We look for the crystal among 10 barium-doped crystals whose change in volume per atom is 2.579 %, within 0.200 %, and calculate the change in volume per atom of one candidate at a time with r2SCAN in the unnamed code.

The table below collects the distance to the site's neighbours of every candidate, taken from earlier calculations.

```
candidate  crystal structure                      defect  mean distance to neighbours (Å)
YScInN3                 P3m1  Ba-doped, cell of 36 atoms                            2.587
LaYO3                  P-3m1  Ba-doped, cell of 30 atoms                            2.765
K4ZnP2                  R-3m  Ba-doped, cell of 28 atoms                            3.681
Cs2SeBr6               Fm-3m  Ba-doped, cell of 36 atoms                            3.655
LaN3O6                   R3m  Ba-doped, cell of 50 atoms                            2.814
Cs2MnTe2                C2/c  Ba-doped, cell of 30 atoms                            3.872
LaBC                    I4mm  Ba-doped, cell of 24 atoms                            3.070
MgO2                    Pa-3  Ba-doped, cell of 48 atoms                            2.539
ThWB4                   Cmmm  Ba-doped, cell of 24 atoms                            2.966
KPd2O3                  R-3m  Ba-doped, cell of 48 atoms                            2.692
```

The search draws on a trend among barium-doped crystals: in earlier results, those with a larger distance to the site's neighbours mostly show a smaller change in volume per atom.

1. A calculation for Ba-doped LaBC, the first candidate, yields 2.279 %.
2. The value lies below the target, and Ba-doped LaN3O6, with a smaller distance to the site's neighbours of 2.814 Å, comes next. The calculation yields 2.656 %.

This matches the target of 2.579 %, and the search stops after two runs.